# The maximum gap near the Fermi level of gallium-doped crystals and a search for a set value

We look for a crystal among 11 gallium-doped crystals with a maximum gap near the Fermi level of 3.262 eV. A result within 0.100 eV counts. Each candidate is calculated on its own with r2SCAN in VASP 6.6.1.

We already have the distance to the site's neighbours for each candidate from earlier calculations. Here they are.

```
candidate   crystal structure                      defect  mean distance to neighbours (Å)
RuSi                    P2_13  Ga-doped, cell of 32 atoms                             2.73
Ba2HfTiO6               Fm-3m  Ga-doped, cell of 40 atoms                             2.06
LiNbO3                    R3c  Ga-doped, cell of 40 atoms                             1.98
Sr2SnS4                  Ama2  Ga-doped, cell of 28 atoms                             2.29
Si3Sn                     R3m  Ga-doped, cell of 28 atoms                             2.39
GeN2                     Pa-3  Ga-doped, cell of 24 atoms                             2.05
SiGe3                     R3m  Ga-doped, cell of 28 atoms                             2.41
MgPbTeSe                  R3m  Ga-doped, cell of 28 atoms                             3.13
HfSnO4                   Cmmm  Ga-doped, cell of 24 atoms                             2.02
AlF3                     R-3c  Ga-doped, cell of 32 atoms                             1.88
BaAl2Sb2O7                R32  Ga-doped, cell of 48 atoms                             1.84
```

The choice was guided by earlier results for gallium-doped crystals. In that group, those with a larger distance to the site's neighbours mostly have a smaller maximum gap near the Fermi level.

Our first candidate is Ga-doped RuSi, with a calculated maximum gap near the Fermi level of 0.227 eV.

That value is too low. We move to a smaller distance to the site's neighbours and take Ga-doped Sr2SnS4, whose distance to the site's neighbours is 2.29 Å. The result is 2.991 eV.

The result is below the target. The next candidate should have a smaller distance to the site's neighbours. We choose Ga-doped Ba2HfTiO6, at 2.06 Å. It gives 2.937 eV.

For Ga-doped Ba2HfTiO6, the result went the wrong way. The rule of thumb does not hold here. The distance to the site's neighbours alone does not decide the result. The search goes on. Since the result is too low, we look for a smaller distance to the site's neighbours. Ga-doped HfSnO4 has 2.02 Å. Its result is 3.212 eV.

This is within the tolerance. So this crystal is the one, found after four runs.